We look for the strain along [0001] under uniaxial stress at which MoP (WC type) has a mean nearest-neighbour distance of 2.422 Å. A difference of 0.001 Å is allowed. The runs use LDA in Quantum ESPRESSO. We can only run the calculation at -2.4, -1.6, -0.8 and 0 %. No other settings are available.

We start at −1.6 %. The result is 2.417 Å. So far the result is too low. Because stretching a crystal usually moves its atoms apart, the next setting is 0 %. It gives 2.426 Å.

The linear estimate from the last two runs is about −0.71 %. The closest setting we can use is −0.8 %. There the result is 2.421 Å. This is close enough to 2.422 Å. The search ends after three runs.